The aim is to find the pressure at which the lattice parameter c of ZrTiNb4N6 (C2) reaches 5.381 Å, within 0.003 Å. Calculations with r2SCAN in VASP are used. Runs can be made at 0, 3, 6 and 9 GPa and at no other settings.

We start at 6 GPa and obtain 5.347 Å.

The current value is too low, and pressure usually shortens the lattice parameters. The search therefore moves to 0 GPa, which yields 5.382 Å.

This satisfies the target within tolerance, and the search ends.

Between the runs, the interpolated setting for exactly 5.381 Å is about 0.17 GPa.